# HgS (wurtzite): the thickness of a film with (10-10) faces that gives a chosen mean nearest-neighbour distance

The mean nearest-neighbour distance of HgS (wurtzite) is to be brought to 2.464 Å, within 0.002 Å, by choosing the thickness of a film with (10-10) faces. The calculations use Quantum ESPRESSO with PBEsol. Calculations can be done at 3.6, 7.2, 10.8 and 14.4 Å and at no other setting.

A first calculation at 10.8 Å yields 2.484 Å. The value is too high. Since a single run does not show the direction, a second one follows at 14.4 Å and gives 2.498 Å.

The direction of the last step was wrong. A run on the other side, at 7.2 Å, gives 2.465 Å. The result lies close enough to 2.464 Å, so the search stops after three runs.